Adjusting share of Si replaced by Ge to reach a target density for Si (Ia-3)

At which share of Si replaced by Ge does the density of Si (Ia-3) reach 2.48 g/cm³, within 0.10 g/cm³? I answer this with PBE calculations in GPAW. Calculations can be run at 0, 25, 50, 75 and 100 %, but not at values in between or beyond these.

I start at 50 %, which gives 4.15 g/cm³.
This is too high. To learn which way to move, I run a second point at 75 %, which gives 4.85 g/cm³.
The last change made things worse, so I switch to 25 % on the opposite side. The result is 3.38 g/cm³.
The direction was right, but the step fell short, so the next run is at 0 %. It yields 2.52 g/cm³.
That is within the tolerance, so the search stops here.